The question: which of 12 crystals of space group P6_3mc has a shear modulus of 17.6 GPa, within 1.0 GPa? We calculate the shear modulus with PBE+D3(BJ) in VASP, one candidate at a time.

Here is the volume per atom for each candidate, taken from earlier calculations.

| candidate | volume per atom (Å³) |
|---|---|
| WTeS | 20.41 |
| Ga2TeSe | 27.25 |
| TiS2 | 18.46 |
| MoSeS | 18.41 |
| ReTeS | 19.84 |
| In2SeS | 27.92 |
| WSeS | 18.56 |
| ZrS2 | 22.12 |
| NbTeSe | 23.49 |
| NaCdP | 24.28 |
| SnSe2 | 25.52 |
| SnS2 | 22.57 |

Among crystals of space group P6_3mc, a larger volume per atom mostly goes with a lower shear modulus, according to earlier results. That helps us pick the next candidate. Starting with TiS2, we get 25.4 GPa. Since the result is above the target, we pick WTeS, with a larger volume per atom of 20.41 Å³. Result: 49.1 GPa. This goes against the rule of thumb: WTeS takes us further from the target. The volume per atom is only part of the story, so we keep looking. Since the result is above the target, we pick In2SeS, with a larger volume per atom of 27.92 Å³. Result: 14.8 GPa. Drawing a straight line through the two latest results, we expect the target near a volume per atom of 27.31 Å³. We take Ga2TeSe (27.25 Å³) and get 17.0 GPa. That is within the tolerance, so the search is over.